The aim is a volume per atom of 17.440 Å³ for ZrVW (Imma), within 0.007 Å³, by changing the strain along [001] under uniaxial stress. Each setting was calculated with r2SCAN, using VASP. Since the calculations can only be done at -1.2, 0, +1.2 and +2.4 %, the question really comes down to which of these settings gets closest.

I started at 0 %, which gives 17.484 Å³.

The current result is too high, and stretching a crystal usually gives it more volume. Putting those two together, the next setting to try was -1.2 %. It gave 17.440 Å³.

This result is within the tolerance, which ends the search.